For C (diamond), we want a mean nearest-neighbour distance of 1.537 Å (within 0.002 Å) and ask which biaxial strain in the (001) plane gives it. Calculations with SevenNet-l3i5 in SevenNet 0.13.0 were used to find out. The runs were limited to -2.4, -1.2, 0, +1.2 and +2.4 %, so no other settings were available to us.

At -2.4 %, the result is 1.530 Å. Since stretching a crystal usually moves its atoms apart and our value was too low, it made sense to try -1.2 % next. That run gave 1.538 Å. This meets the target of 1.537 Å within the tolerance, which ends the search. Between the runs we made, exactly 1.537 Å should be reached near -1.35 %.